The aim here is to find the thickness of a film with (11-20) faces at which Mg2Zn2SeS3 (P3m1) has a minimum direct gap of 2.482 eV, to within 0.020 eV. The runs were done with PBEsol in Quantum ESPRESSO 7.5. Calculations are available only at the following settings: 3.9, 5.9, 7.9 and 9.8 Å.

The search begins at 5.9 Å, which gives 2.709 eV. That is too high, and one run alone does not show which way to move, so a second run was made at 9.8 Å. It gives 2.491 eV. At 9.8 Å the result is 2.491 eV, close enough to 2.482 eV. The search took two runs.